## A search of crystals that contain tin for a given mean nearest-neighbour distance

Problem: find one of 15 crystals that contain tin with a mean nearest-neighbour distance of 2.04 Å, allowing 0.04 Å. Calculations use PET-MAD-S 1.6 in UPET 0.3.1, one candidate at a time.

Each candidate's mean atomic mass, known in advance, is given below.

| candidate | structure | mean atomic mass (u) |
|---|---|---|
| SiSnAs2 | I-42d | 74.16 |
| K2SnPbI6 | P4/mmm | 116.55 |
| Sr2TiSnO6 | P4/mmm | 43.78 |
| CaSnN2 | R-3m | 46.70 |
| Si3GeSn2P8 | Pm | 45.86 |
| NiSnSe | P2_13 | 85.46 |
| Si2Ge4SnPb | Fmm2 | 84.07 |
| Sn5Te3Se2 | R-3m | 113.43 |
| Sn2Te3Se | Pm | 116.53 |
| Rh7Sn | Fm-3m | 104.89 |
| SnPb3Te2Se2 | I4/mmm | 144.18 |
| Ba3TiSn2O9 | P-3m1 | 56.08 |
| Si2GeSnC2 | Imm2 | 45.26 |
| SnPb2TeS2 | P3m1 | 120.80 |
| AlCuSn | Fmmm | 69.75 |

For crystals that contain tin, earlier results indicate that the mean nearest-neighbour distance is mostly larger where the mean atomic mass is higher. The choice of candidates follows this trend.

Start with Si2Ge4SnPb. The result is 2.51 Å. The value exceeds the target, so the choice moves to a lower mean atomic mass. CaSnN2 (46.70 u) gives 2.04 Å. Since this agrees with the target 2.04 Å, the crystal sought has been found.